## Determination of the share of S replaced by Te yielding a specified band gap for Cd4SeS3 (Cm)

Calculations with G0W0@r2SCAN in VASP 6.6.1 were used to find the share of S replaced by Te at which Cd4SeS3 (Cm) attains a band gap of 1.952 eV, within 0.030 eV. Before the present calculations, all structures had been relaxed using HSE06. Runs are restricted to the settings 0, 33.3, 66.7 and 100 %.

Initially, a value of 1.407 eV was obtained at 100 %. With the first run placed at the end of the range and its value found to be too low, the settings on one side were excluded. The calculation at 66.7 % followed and gave 1.410 eV. The last step went in the right direction but not far enough, so the next run was made further on, at 33.3 %. It gave 1.440 eV. The change was in the correct direction but insufficient. A run at 0 %, further along, gave 1.965 eV. As this falls within the tolerance, no further settings were examined.